Searching crystals of space group R-3m that contain iodine for a chosen volume per atom

Among 8 crystals of space group R-3m that contain iodine, one with a volume per atom of 42.829 Å³, within 0.300 Å³, is wanted. The calculations are done with rev-vdW-DF2 in Quantum ESPRESSO 7.5, candidate by candidate. The following table shows the known mean atomic mass of each candidate.

```
candidate  mean atomic mass (u)
GePbI2Br2                115.57
Bi2TeI                   168.12
SrMgI4                   103.25
GePbI2Cl2                100.75
PbI2                     153.67
SnPbI4                   138.92
MgPbI4                   123.18
GePbI2F2                  95.27
```

We can narrow the search with a trend seen in earlier results for crystals of space group R-3m that contain iodine: those with a higher mean atomic mass mostly also have a larger volume per atom. For GePbI2F2, the first candidate, the calculated volume per atom is 25.728 Å³. Since the result is below the target, we look for a higher mean atomic mass. PbI2, at 153.67 u, gives 43.019 Å³. That is close enough to 42.829 Å³, and the search among the crystals is complete.